This section searches 8 crystals of the Cu3Au type that contain tin for a shear modulus of 38.2 GPa within 2.0 GPa, calculating one candidate after another with PBE in VASP.

Values of formation energy for the candidates, from earlier calculations:

```
candidate  formation energy (eV/atom)
Mg3Sn                           -0.14
La3Sn                           -0.49
LaSn3                           -0.58
Ni3Sn                           -0.19
Ag3Sn                            0.00
Ti3Sn                           -0.26
Pt3Sn                           -0.37
AuSn3                            0.03
```

The choice is guided by earlier results for crystals of the Cu3Au type that contain tin, in which a higher formation energy was mostly accompanied by a lower shear modulus.

1. The first run, on Mg3Sn, yields 23.1 GPa.
2. Too low. Next: Ti3Sn, with a lower formation energy (-0.26 eV/atom). Result: 37.9 GPa.

This crystal is the one sought, and the search ends after two runs.